We look for the shear strain between [1-100] and [11-20] at which Mg2PBr (P-6m2) has a mean nearest-neighbour distance of 2.593 Å, within 0.001 Å, and run MACE-MPA-0+D3(BJ) calculations in MACE 0.3.16 to find it. The data set contains runs at 0, +1.5, +3 and +4.5 % only.

We start at 0 % and obtain 2.602 Å.

A value that is too high at the outermost setting leaves only one direction open. The search therefore tries +3 % next and obtains 2.594 Å. With this result inside the tolerance, the search is complete.